Which of 14 crystals of space group P2/m that contain sulfur has an effective hole mass of 0.48 mₑ, within 0.02 mₑ? We calculated the effective hole mass one candidate at a time with PBE+D3(BJ) in GPAW. Earlier calculations provide the band gap for the candidates, as summarised in the table.

```
candidate	band gap (eV)
ZrPtS4	0.565
HfPtS4	0.644
Hf2PtSnS8	0.685
GeSn3S8	0.892
Sn2Se3S	0.541
ZrHfS4	0.709
Ga4TeSe2S	0.766
W2Se3S	0.806
ZrHfSe2S2	0.298
Mo2SeS3	0.671
GeSnS4	0.825
Hf3SnS8	0.444
Hf3PtS8	0.878
ZrPtSe2S2	0.348
```

Earlier results for crystals of space group P2/m that contain sulfur show that those with a larger band gap mostly have a larger effective hole mass, which guides the choice among these candidates.

Starting with HfPtS4, we obtain 0.57 mₑ.

Since the result is too high, we chose ZrPtS4, whose band gap is smaller at 0.565 eV, and obtained 0.53 mₑ.

A linear estimate from the last two results points to a band gap of about 0.466 eV. Among those left, Hf3SnS8 (0.444 eV) is closest, with a result of 0.64 mₑ.

The result for Hf3SnS8 moved away from the target, against the rule of thumb, so the band gap is clearly not all that counts. We continued the search nonetheless. Since the result is too high, we chose ZrHfSe2S2, whose band gap is smaller at 0.298 eV, and obtained 0.47 mₑ.

That is close enough to the target, 0.48 mₑ, and the search ends with this crystal after four runs.